Runs with PBEsol in SIESTA are used to find a crystal with a formation energy of -3.7681 eV/atom, within 0.0900 eV/atom. There are 14 crystals of space group P2/m that contain oxygen to choose from, and they are calculated one at a time.

The mean nearest-neighbour distance of each candidate is known from earlier calculations. The table lists these values.

| candidate | mean nearest-neighbour distance (Å) |
|---|---|
| HfSn3O8 | 2.0844 |
| Si2GeSnO8 | 1.8315 |
| Zr3GeO8 | 2.0148 |
| TaNb2VO8 | 1.9606 |
| Ti3NbO8 | 1.9624 |
| NbW3O8 | 1.9776 |
| Co2CuPtO4 | 1.8965 |
| Sr5SbP2O12 | 1.9560 |
| LuScO3 | 2.1199 |
| YScO3 | 2.1334 |
| TaVO5 | 1.8180 |
| GeSn3O8 | 2.0119 |
| Ru3WO8 | 1.9344 |
| Ti3WO8 | 1.9410 |

The choice of candidates is guided by earlier results. For crystals of space group P2/m that contain oxygen, those with a larger mean nearest-neighbour distance mostly have a lower formation energy. The search starts with GeSn3O8. The result is -1.5818 eV/atom. This result is too high. A crystal with a larger mean nearest-neighbour distance is therefore next. This is YScO3, with a mean nearest-neighbour distance of 2.1334 Å. It gives -3.7574 eV/atom. The result matches the target of -3.7681 eV/atom within the tolerance. The search ends with this crystal.